# Search among crystals of space group P3m1 for a target volume per atom

Aim: among 13 crystals of space group P3m1, find one with a volume per atom of 18.569 Å³ (tolerance 0.800 Å³). Each candidate is calculated in turn with PBE, using GPAW.

Known mean atomic mass for all candidates:

```
candidate   mean atomic mass (u)
Ga2InBiAs2                   102
WMo7N8                        60
ZrHfCrN3                      61
GeSn2Pb                      129
B2AsN                         28
SiGe2Pb                       95
AuSbSe2                      119
Cd6Se5S                       92
InCuAuSn                     124
HfTa2SiC2                     99
Al5GaPN5                      25
TaSiGe2                       89
BaSiBH                        44
```

In earlier results for crystals of space group P3m1, a larger volume per atom was mostly found together with a higher mean atomic mass. This steers the choice.

First candidate: ZrHfCrN3, volume per atom 10.839 Å³. That is below the target. Moved to a higher mean atomic mass with Cd6Se5S, at 92 u. Result: 28.950 Å³. Too high, so next a crystal with a lower mean atomic mass: TaSiGe2 (mean atomic mass 89 u), which gives 23.278 Å³. Search finished after three runs with no match. On the present results and the search rule, the mean atomic mass wanted lies between 61 u and 89 u. The untried candidates all fall outside that range. Of those calculated, TaSiGe2 came closest, at 23.278 Å³.